The question here is at which strain along [010] under uniaxial stress the minimum direct gap of Ga4In4Se7S (Pm) reaches 0.449 eV, within 0.020 eV. I answered it with PBE+D3(BJ) calculations in GPAW. The structures used here come from an earlier relaxation with r2SCAN+D3(BJ), not with the method used for these values. I should say that runs are possible at -2.4, -1.2, 0, +1.2 and +2.4 % and at nothing in between.

Starting at -1.2 %, the result was 0.627 eV.

That is too high, and from one run alone it isn't clear which way to go, so the second run was at 0 %. It gave 0.541 eV.

Drawing a straight line through the last two results puts the target at roughly +1.3 %. The closest setting I could use was +1.2 %, and it gave 0.457 eV.

This result is close enough to 0.449 eV, so no further runs are needed. The search took three runs in total.